Task: find the biaxial strain in the (0001) plane at which the density of Zr4TeSe6S (P3m1) reaches 5.60 g/cm³, within 0.01 g/cm³. Calculations with PBE+D3(BJ) in VASP 6.6.1 answer this. Runs are possible only at -1, -0.5, 0, +0.5 and +1 %.

A first calculation at 0 % returns 5.64 g/cm³. Because stretching a crystal usually lowers its density, a value that is too high calls for a move toward +1 %. There the result is 5.56 g/cm³.

The last two results, joined by a straight line, point to about +0.50 %. At +0.5 %, the closest setting, the value is 5.60 g/cm³. Here the search ends, since the result is within the tolerance.